Which biaxial strain in the (001) plane gives the wanted mean nearest-neighbour distance for TaNbMo2P4 (Amm2)

For TaNbMo2P4 (Amm2), I need the biaxial strain in the (001) plane that brings the mean nearest-neighbour distance to 2.4650 Å, within 0.0020 Å. The runs use PBE in GPAW. I have no settings other than -1.5, 0, +1.5 and +3 % to work with.

First run, at 0 %: 2.4838 Å. So far the result is too high. I know that stretching a crystal usually moves its atoms apart. That points to -1.5 %, and there I got 2.4645 Å.

This result is within the tolerance, so no further runs are needed. Between the runs, the exact target of 2.4650 Å would lie at about -1.46 %.